# Screening of crystals that contain titanium for a given density

This search aims to identify, among 10 crystals that contain titanium, one whose density equals 5.27 g/cm³ within 0.10 g/cm³. The density of each candidate is computed individually with PBE in SIESTA.

The following table lists the candidates with their previously known mean atomic mass.

\begin{tabular}{lr}
\hline
candidate & mean atomic mass (u) \\
\hline
ZrHfTi2O8 (I-4m2) & 41 \\
Ti3NbO8 (C2/m) & 30 \\
ZrTiV2Si8 (C222) & 39 \\
TiN (NiAs type) & 31 \\
Mg4TiSiO8 (F-43m) & 22 \\
Ti2AlMoC2 (P6\_3mc) & 40 \\
Mg2TiGeSe6 (R3) & 64 \\
TiWSi2 (Pmm2) & 72 \\
BaTi2PbO6 (P4/mmm) & 54 \\
TiIr2RuO8 (Pmmm) & 55 \\
\hline
\end{tabular}

Earlier results show a trend for crystals that contain titanium: those with a higher mean atomic mass mostly have a higher density. Candidates are chosen with this in mind.

For TiWSi2, the first candidate, the result is 8.06 g/cm³. To bring the result down, a candidate with a lower mean atomic mass is needed. The next calculation is for ZrHfTi2O8, with a mean atomic mass of 41 u, and gives 5.46 g/cm³. A linear estimate through the last two points indicates a mean atomic mass of about 39 u for the target. The remaining candidate nearest to this is ZrTiV2Si8, at 39 u, which gives 4.55 g/cm³. As the value is too low, a candidate with a higher mean atomic mass is selected, namely Ti2AlMoC2, with 40 u. Its result is 5.36 g/cm³. This satisfies the tolerance, so the crystal is the one sought. The search required four runs in total.